### Search for the biaxial strain in the (100) plane at which LiLa2RuO6 (P2_1/c) reaches a target density

It is to be determined at which biaxial strain in the (100) plane the density of LiLa2RuO6 (P2_1/c) reaches 6.40 g/cm³, within 0.01 g/cm³. This is answered by calculations with PBE in VASP. Only the settings -1.5, -0.75, 0, +0.75 and +1.5 % are available for runs.

The search is started at 0 %, where 6.34 g/cm³ is found. The next setting is -0.75 %, since the value so far is too low and stretching a crystal usually lowers its density. The run with -0.75 % returns 6.40 g/cm³. This result is accepted as within the tolerance, and the search is concluded.